The pressure is sought at which WSi2 (I4/mmm) has a maximum zone-centre phonon frequency without LO shift of 456 cm⁻¹, to within 1 cm⁻¹. The maximum zone-centre phonon frequency without LO shift is calculated with PBEsol using Quantum ESPRESSO. Runs can be performed at 0, 2, 4 and 6 GPa, and at no other setting.

At 0 GPa, the first run yields 452 cm⁻¹. The first run used the extreme setting at one end of the available range, and its value was already too low. Only settings on one side of it could therefore raise the value, and the next run used 2 GPa, which gave 457 cm⁻¹. This meets the target within the tolerance. In total, two runs were needed. Interpolation between the runs gives about 1.60 GPa as the setting for exactly 456 cm⁻¹.